# Adjusting strain along [100] under uniaxial stress to reach a chosen density in TiSiGe (Fdd2)

The question was at which strain along [100] under uniaxial stress the density of TiSiGe (Fdd2) came to 5.62 g/cm³, within 0.01 g/cm³. This was answered by LDA calculations in CP2K. Runs were possible only at 0, +1, +2 and +3 %.

The series began at 0 %, with a result of 5.74 g/cm³. Result too high. Because stretching a crystal usually lowers its density, the search moved to +1 %, which returned 5.70 g/cm³. A straight line through the last two runs reached the target at about +3.0 %. The nearest available setting was +3 %, which gave 5.62 g/cm³. This result was close enough to the target of 5.62 g/cm³, within the tolerance, and the search was finished.